Which of 14 crystals of three elements has a shear modulus of 28.35 GPa, within 3.00 GPa? We calculate the shear modulus one candidate at a time with PET-OMat-S+D3(BJ) in UPET. The table below lists the mean nearest-neighbour distance for each candidate, taken from earlier calculations.

| candidate | mean nearest-neighbour distance (Å) |
|---|---|
| GaIn3Se4 (Pm) | 2.5901 |
| RbMnF3 (cubic perovskite) | 2.3192 |
| Sc4InN5 (I4/mmm) | 2.2238 |
| NbGaO4 (I-4m2) | 1.9819 |
| ScAgBr4 (P2/m) | 2.6812 |
| W2TeS3 (Imm2) | 2.4595 |
| Ru4SiGe3 (R3) | 2.4264 |
| Hg5TeSe4 (I-4m2) | 2.6977 |
| Sn3Se4S2 (C2/m) | 2.6567 |
| GaInS2 (P6_3mc) | 2.4450 |
| Sn5Se7S3 (Cm) | 2.6642 |
| Mg8Te7Se (Pmm2) | 2.7240 |
| Hf3SeS5 (P31m) | 2.5467 |
| Al3SbAs2 (C222_1) | 2.4933 |

Earlier results for crystals of three elements point to a trend. A larger mean nearest-neighbour distance mostly comes with a lower shear modulus, so we pick candidates accordingly.

Candidate one: Ru4SiGe3. Result: 83.97 GPa. That result is too high, so a crystal with a larger mean nearest-neighbour distance comes next: Mg8Te7Se, whose mean nearest-neighbour distance is 2.7240 Å. It gives 10.31 GPa. Following a straight line through the last two points, we look for a mean nearest-neighbour distance near 2.6511 Å. That leads to Sn3Se4S2 (2.6567 Å), with a result of 18.56 GPa. From the last two results, a linear estimate places the target at a mean nearest-neighbour distance of about 2.5768 Å. Among the candidates left, GaIn3Se4 with 2.5901 Å is nearest. It gives 15.67 GPa. The result for GaIn3Se4 moved away from the target, against the rule of thumb, so the mean nearest-neighbour distance is not all that counts. The search goes on. Because the result is too low, Al3SbAs2 is calculated next. Its mean nearest-neighbour distance of 2.4933 Å is smaller, and it yields 35.43 GPa. The linear estimate from the last two results points to a mean nearest-neighbour distance near 2.5280 Å. The nearest remaining crystal is Hf3SeS5 (2.5467 Å), which gives 25.64 GPa. The result is close enough to 28.35 GPa, so we have found the crystal we were after.